## Setting pressure so that PbS (CsCl type) has the wanted mean nearest-neighbour distance

The aim is to find the pressure at which PbS (CsCl type) has a mean nearest-neighbour distance of 3.082 Å, to within 0.008 Å. The runs use PET-MAD-S 1.6 in UPET 0.3.1. We can only run the calculations at 0, 1.5, 3 and 6 GPa.

First setting: 0 GPa. Result: 3.147 Å. Because pressure usually brings the atoms closer together and the current value is too high, the next setting to try is 3 GPa. This yields 3.099 Å. The last step went the right way but not far enough, so we go further, to 6 GPa. It gives 3.059 Å. Between the neighbouring settings 3 GPa and 6 GPa lies the target of 3.082 Å, and neither result is within the tolerance. The nearest is 3 GPa, at 3.099 Å. Linear interpolation between the two results places the target at roughly 4.3 GPa.